### Finding the share of Cd replaced by Hg that gives Cd4Te3Se (Cm) a chosen lattice parameter a

At which share of Cd replaced by Hg does the lattice parameter a of Cd4Te3Se (Cm) reach 17.110 Å, within 0.007 Å? We answer this with calculations using PBE in VASP 6.6.1. For this question, the set of allowed settings is fixed: 0, 25, 50, 75 and 100 %.

Starting at 25 %, the calculation gives 17.095 Å.

The value is below the target. With only one run we cannot tell which way to move, so we try 50 %. The result is 17.114 Å. This result is within the tolerance, and the search ends after two runs.